Finding the pressure at which GeBi2Te2Se2 (R-3m) reaches a target volume per atom

Calculations with LDA in CP2K are used to determine the pressure at which the volume per atom of GeBi2Te2Se2 (R-3m) equals 26.191 Å³, within a tolerance of 0.100 Å³. Runs are available at 0, 2, 4 and 6 GPa and at no other settings.

A first calculation is made at 0 GPa. The result is 27.199 Å³.

The value obtained so far is too high. Since pressure lowers the volume per atom, the next run uses 2 GPa, which gives 26.236 Å³. Since this is within the tolerance, the search is complete.